Matching a target ionisation energy within a set of films with (100) faces

We search 11 films with (100) faces for a crystal with an ionisation energy of 5.54 eV, accepting deviations up to 0.10 eV. Each candidate is calculated separately with PBEsol in Quantum ESPRESSO.

Values of the mean nearest-neighbour distance from earlier calculations are available for all candidates and are listed below.

| candidate | crystal structure | film | mean nearest-neighbour distance (Å) |
|---|---|---|---|
| Cd2Hg3Te3Se2(100) | Imm2 | 9.0 Å | 2.6758 |
| Ga3AsP2(100) | Imm2 | 5.8 Å | 2.3561 |
| Rb2S3(100) | Cmc2_1 | 14.7 Å | 2.5480 |
| ZnGeN2(100) | Pna2_1 | 8.2 Å | 1.8341 |
| PdF4(100) | I4_1md | 6.6 Å | 1.8950 |
| Al3In2As5(100) | I-4m2 | 6.2 Å | 2.5006 |
| Pb4TeSe2S(100) | C2/m | 21.3 Å | 2.8996 |
| TiO2(100) | Pbcn | 6.8 Å | 1.8344 |
| ZrTiO4(100) | Pmn2_1 | 5.8 Å | 1.8393 |
| Mg4ZnO5(100) | C2/m | 12.9 Å | 2.0001 |
| YOF(100) | P4/nmm | 3.8 Å | 2.1313 |

Among films with (100) faces, a larger mean nearest-neighbour distance has in earlier results mostly gone together with a lower ionisation energy. The search uses this to decide which candidate to try.

The search starts with Rb2S3(100), whose ionisation energy is calculated to be 4.51 eV.

Because the last result is too low, we move to Ga3AsP2(100), whose mean nearest-neighbour distance of 2.3561 Å is smaller. The calculation yields 5.26 eV.

The result is below the target, so we continue with Mg4ZnO5(100), a candidate with a smaller mean nearest-neighbour distance (2.0001 Å), and obtain 4.31 eV.

Against the expectation, the value for Mg4ZnO5(100) lies further from the target, which shows that the mean nearest-neighbour distance does not determine the outcome by itself. We proceed with the search. Because the last result is too low, we move to ZnGeN2(100), whose mean nearest-neighbour distance of 1.8341 Å is smaller. The calculation yields 5.59 eV.

That agrees with the target of 5.54 eV closely enough, so this is the crystal in question, and the search stops.